Which of 11 crystals that contain silicon has a band gap of 0.7 eV, within 0.1 eV? We calculate the band gap for one candidate at a time, with PBEsol in CP2K. A separate method, HSE06, was used earlier to relax the crystal structures.

Here are the candidates with their mean atomic mass, which is already known.

| candidate | mean atomic mass (u) |
|---|---|
| Si2GeSn3N8 (Cm) | 42.6 |
| Sr3SiO (Pnma) | 61.4 |
| SiGe2Sn3N8 (Cm) | 45.8 |
| Zn4SiGe3O12 (R3) | 35.0 |
| ZrSiO4 (I4_1/amd) | 30.6 |
| ZrHf2SiC4 (P3m1) | 65.5 |
| Si3Sn3N8 (Imm2) | 39.5 |
| Cd4SiGeO8 (P2/m) | 48.5 |
| Zn4Si3GeO12 (R3) | 30.5 |
| Cd4SiSnO8 (P2/m) | 51.7 |
| RuSi (P2_13) | 64.6 |

Earlier results for crystals that contain silicon show a pattern. Those with a higher mean atomic mass mostly have a smaller band gap. This guides the choice of the next candidate. First up is RuSi, with a band gap of 0.2 eV. That falls short. Next is Sr3SiO, whose mean atomic mass is lower at 61.4 u. The calculation yields 0.2 eV. Too low. Cd4SiSnO8 has a lower mean atomic mass, namely 51.7 u, so it comes next. It gives 0.5 eV. A linear estimate points to a mean atomic mass near 45.2 u. The nearest remaining candidate is SiGe2Sn3N8, with 45.8 u. Its result is 0.9 eV. Fitting a straight line to the last two results gives a mean atomic mass of about 48.8 u. So Cd4SiGeO8 is next, at 48.5 u. Its result is 0.7 eV. That matches the target of 0.7 eV. The search ends here, after five runs.